## Search over biaxial strain in the (0001) plane for the density of TaSn2Se6 (P-3m1)

The biaxial strain in the (0001) plane at which TaSn2Se6 (P-3m1) has a density of 6.695 g/cm³ (tolerance 0.020 g/cm³) is determined from a series of PBE+D3(BJ) calculations with VASP 6.6.1. Calculations are available only at 0, +1, +2 and +3 %.

The first run, at 0 %, gives 6.831 g/cm³.

It is known that stretching a crystal usually lowers its density. As the value so far is too high, the search continued with +2 %. The result was 6.664 g/cm³.

Since the results at 0 % and +2 % bracket the target, +1 % is tried next and gives 6.744 g/cm³.

The search ends without a match. Settings +1 % and +2 % are neighbours and their results enclose 6.695 g/cm³, yet both fall outside the tolerance. Closest: +2 %, 6.664 g/cm³. Interpolated setting for the target: about +1.6 %.